### Screening crystals of four elements by band gap

We want a crystal among 12 crystals of four elements whose band gap is 3.276 eV to within 0.200 eV. Each candidate is calculated separately with HSE06@PBE in GPAW. The calculations start from structures that had already been relaxed with PBE.

Known values of mean atomic mass for all candidates:

| candidate | mean atomic mass (u) |
|---|---|
| TaSbP4O10 (Pc) | 37 |
| YTaN2F2 (P-4m2) | 56 |
| LiSiNO (Pca2_1) | 16 |
| K4BeAsP (R3m) | 39 |
| Mg4HfSiO8 (C2/m) | 31 |
| AlGa3B2P6 (Cm) | 37 |
| Mg2Zn4SeS5 (P3m1) | 46 |
| Mg2Cd3HgTe6 (Cm) | 113 |
| CaPbB4C4 (I422) | 34 |
| Zn3CdTe3S (Pm) | 90 |
| Li2TaPO6 (P4/m) | 32 |
| CsRbLi4Cl6 (C2/m) | 38 |

Earlier calculations on crystals of four elements show mean atomic masses and band gaps mostly moving in opposite directions: a higher mean atomic mass tends to come with a smaller band gap. The search relies on this.

The first calculation, for Zn3CdTe3S, gives a band gap of 1.511 eV.

The value is too low. Moving to a lower mean atomic mass, we take YTaN2F2, whose mean atomic mass is 56 u, and obtain 3.276 eV.

With this result, the crystal fits the target of 3.276 eV, and no further candidates are needed. The search took two runs.